## Crystals of space group Cmc2_1 that contain oxygen: screening for a given mean nearest-neighbour distance

Which of these 9 crystals of space group Cmc2_1 that contain oxygen has a mean nearest-neighbour distance of 2.038 Å, within 0.020 Å? I calculated the mean nearest-neighbour distance with SevenNet-l3i5 in SevenNet 0.13.0, one candidate at a time. This table gives the mean atomic mass of each candidate, known before the search.

| candidate | mean atomic mass (u) |
|---|---|
| Sr2Nb2O7 | 43.0 |
| Ga4CO4 | 39.4 |
| Li2SiO3 | 15.0 |
| BaSrSnO4 | 58.2 |
| MgZnCdS2O | 47.0 |
| Al4CO4 | 20.4 |
| In4CO4 | 59.5 |
| Zn2CdO3 | 48.5 |
| Na2NiO2 | 27.3 |

In earlier results for crystals of space group Cmc2_1 that contain oxygen, the mean nearest-neighbour distance is mostly larger when the mean atomic mass is higher. This trend guides the choice. First candidate: Al4CO4, with 1.818 Å. Since the result is below the target, I picked Ga4CO4, with a higher mean atomic mass of 39.4 u. Its result is 1.900 Å. Below the target, so I went to a higher mean atomic mass. Zn2CdO3 (48.5 u) gives 2.041 Å. This crystal is the match, and the search is finished after three runs.